## Selection of fluorine interstitials in crystals that contain carbon by defect formation energy

To find which of 9 fluorine interstitials in crystals that contain carbon came to a defect formation energy of −1.13 eV, within 0.10 eV, candidates were calculated singly in UPET 0.3.1 with PET-MAD-S 1.6. Values of maximum shift of a host atom from earlier calculations were available for all candidates and are given below.

| candidate | crystal structure | defect | max. shift of a host atom (Å) |
|---|---|---|---|
| MoSiC2 | P-4m2 | F interstitial, +1% biaxial strain in the (001) plane, cell of 33 atoms | 0.21 |
| SiC | P6_3mc | F interstitial, cell of 33 atoms | 0.08 |
| TaC | zinc blende | F interstitial, cell of 33 atoms | 0.08 |
| Si2GeC | R3m | F interstitial, cell of 29 atoms | 1.59 |
| Si3Ge2C | P3m1 | F interstitial, cell of 25 atoms | 1.01 |
| Si4Ge3C | Amm2 | F interstitial, cell of 33 atoms | 0.92 |
| TaSiC2 | P6_3mc | F interstitial, cell of 33 atoms | 0.17 |
| VInC2 | R3m | F interstitial, cell of 29 atoms | 0.29 |
| Si4GeC3 | P-4m2 | F interstitial, cell of 33 atoms | 1.58 |

Earlier results for fluorine interstitials in crystals that contain carbon showed that those with a larger maximum shift of a host atom mostly had a lower defect formation energy, and this guided the choice of candidates. The calculation for the F interstitial in Si2GeC, the starting candidate, gave −3.60 eV. Since the value fell short of the target, the next candidate was the F interstitial in Si4Ge3C, with a smaller maximum shift of a host atom of 0.92 Å. Its result was −3.72 eV. Contrary to the rule of thumb, the F interstitial in Si4Ge3C gave a value further from the target. The maximum shift of a host atom alone did not decide the outcome. To raise the value, the F interstitial in SiC was calculated next, its maximum shift of a host atom being 0.08 Å and thus smaller. The result was 1.20 eV. The result was too high, so a crystal with a larger maximum shift of a host atom was taken next: the F interstitial in VInC2, whose maximum shift of a host atom is 0.29 Å. It gave −1.06 eV. As this crystal met the target of −1.13 eV, it was taken as the result of the search.